At which share of Cu replaced by Ag does the lattice parameter a of ScHfCu2 (P4/mmm) reach 3.33 Å, within 0.01 Å? We answered this with calculations using rev-vdW-DF2 in CP2K. Calculations are available only at 0, 25, 75 and 100 %, so the answer is limited to these settings.

The search began at 25 %, where the value is 3.25 Å.

As the result is too low and the direction is not yet known, a second run at 100 % followed, giving 3.33 Å.

That is close enough to the target, 3.33 Å, and the search stops here after two runs.